To establish the thickness of a film with (100) faces that gives SnSiO4 (Pmn2_1) an electron affinity of 6.81 eV, within 0.04 eV, a series of PBEsol calculations is run in SIESTA. Calculations are available only at 4.4, 5.9, 7.4 and 8.9 Å.

The search begins at 7.4 Å, where the result is 5.95 eV. The value is lower than the target. To establish which way to proceed, a second calculation is performed at 8.9 Å, which yields 5.93 eV. As the last step increased the deviation from the target, the direction is reversed. The calculation at 5.9 Å yields 6.18 eV. The target has not yet been reached, although the last step went the right way. The next calculation is carried out beyond the previous setting, at 4.4 Å, giving 6.81 eV. This satisfies the tolerance. The search therefore ends, having required four runs in total.